## Searching crystals that contain tungsten for a wanted effective electron mass

Out of 10 crystals that contain tungsten, we want the one with an effective electron mass of 0.817 mₑ, within 0.040 mₑ. Calculations use PBEsol in GPAW 26.7.0 and treat one candidate at a time.

Before starting, it helps to collect what earlier calculations tell us about the minimum direct gap of each candidate:

```
candidate  structure  minimum direct gap (eV)
Sr2ZnWO6       Fm-3m                      3.1
Ba3WO6           R-3                      3.0
Sr3WO6           R-3                      3.3
ZrWO5           I4mm                      1.3
WPb2TeO8         I-4                      2.4
WTeO6           P2_1                      1.7
BaSrWMoO8        I-4                      4.0
Ca3WO6           R-3                      3.4
LaAgW2O8        C2/m                      2.9
SrWS4         I4_1/a                      1.1
```

Among crystals that contain tungsten, a larger minimum direct gap has so far mostly gone with a larger effective electron mass. This guides the choice of the next candidate.

The first candidate is LaAgW2O8, and its effective electron mass comes out as 1.415 mₑ.

The value exceeds the target. Next is WTeO6, with a smaller minimum direct gap, namely 1.7 eV. The calculation gives 0.596 mₑ.

With the value too low, the next choice is WPb2TeO8, which has a larger minimum direct gap of 2.4 eV and gives 1.397 mₑ.

After three runs, we can close the search without a hit. The results and the guiding rule place the wanted minimum direct gap between 1.7 eV and 2.4 eV, and no remaining candidate lies there. The nearest value we found belongs to WTeO6, with 0.596 mₑ.